Which of the crystals that contain sulfur has the wanted shear modulus

Here is a search problem. Which of these 12 crystals that contain sulfur has a shear modulus of 25 GPa to within 1 GPa? We answer it with LAMMPS 22 Jul 2025 at the Stillinger-Weber level, one candidate after another. From earlier calculations we already know the mean nearest-neighbour distance of every candidate:

| candidate | structure | mean nearest-neighbour distance (Å) |
|---|---|---|
| Hg6SeS5 | P-4m2 | 2.546 |
| CdHg2S3 | Cm | 2.531 |
| Zn4TeSe2S | I-42m | 2.432 |
| Cd6Te3Se2S | P31m | 2.631 |
| Zn5TeS4 | R3m | 2.373 |
| Hg7Se2S5 | R3m | 2.551 |
| Cd10Se9S | Cm | 2.600 |
| Cd4TeSe2S | P-42m | 2.605 |
| Cd4Te3S | P-43m | 2.660 |
| Cd4HgS5 | R3m | 2.527 |
| Zn6Te5S | Cm | 2.544 |
| Zn4TeSeS2 | I-42m | 2.425 |

Among crystals that contain sulfur, a larger mean nearest-neighbour distance has mostly gone with a lower shear modulus in earlier results, which tells us where to look.

First up is Cd4HgS5, with a result of 38 GPa. Too high a result points to a larger mean nearest-neighbour distance, and Cd4Te3S, at 2.660 Å, is calculated next, yielding 23 GPa. From the last two results, a straight line points to a mean nearest-neighbour distance of about 2.642 Å. Among those left, Cd6Te3Se2S is closest with 2.631 Å. The calculation gives 25 GPa. That matches the target of 25 GPa, so the search ends with this crystal.